For SiC (P6_3mc), the shear strain between [1-100] and [11-20] is adjusted until the calculated band gap lies within 0.02 eV of 2.42 eV. All runs use BLYP in VASP 6.6.1. Structures: relaxed with HSE06 prior to these calculations. The set of permitted settings is restricted to 0, +1.5, +3 and +4.5 %.

Run 1: at 0 %, result 2.54 eV.

An extreme setting was used first and gave a value above the target. The search is thus confined to the settings on the opposite side, of which +3 % is taken next. It yields 2.29 eV.

The linear estimate based on the last two runs is +1.4 %. At +1.5 %, the nearest setting available, the result is 2.42 eV.

The result lies within the tolerance, so the search ends here.